Among 12 crystals of space group I4/mcm, we looked for one with a formation energy of -3.5154 eV/atom, within 0.0700 eV/atom. The formation energy was calculated with SevenNet-0 in SevenNet 0.13.0, candidate by candidate.

The mean nearest-neighbour distance of every candidate was already known from earlier calculations. Here they are.

| candidate | mean nearest-neighbour distance (Å) |
|---|---|
| Au2Sn | 2.86 |
| Ta2Co | 2.57 |
| W2B | 2.40 |
| CuAu2 | 2.62 |
| AlAu2 | 2.70 |
| KAgF3 | 2.38 |
| LaScO3 | 2.16 |
| AgAu2 | 2.72 |
| Hf2Ni | 2.69 |
| Fe2B | 2.15 |
| CdPbTe2 | 3.05 |
| PdGe2 | 2.63 |

For crystals of space group I4/mcm, earlier data linked mean nearest-neighbour distance and formation energy. A larger mean nearest-neighbour distance mostly came with a higher formation energy. That guided which candidate we tried.

We started with AgAu2. It gave 0.1311 eV/atom.

Above the target. A crystal with a smaller mean nearest-neighbour distance was needed. We took LaScO3 (2.16 Å), which gave -3.5210 eV/atom.

The crystal matched the target. We stopped here.